The task is to find the share of Cd replaced by Mg that gives Cd6Te5Se (P31m) a band gap of 2.30 eV, to within 0.09 eV. The runs use PBE in VASP 6.6.1. Calculations are available only at the following settings: 0, 16.7, 50, 83.3 and 100 %.

At 16.7 %, the result is 0.81 eV. Since the result is too low and one run cannot tell the direction, a second run follows at 50 %. It gives 1.34 eV.

Moving further in the same direction, to 100 %, gives 2.25 eV. The target is reached at 100 %, with 2.25 eV, after three runs.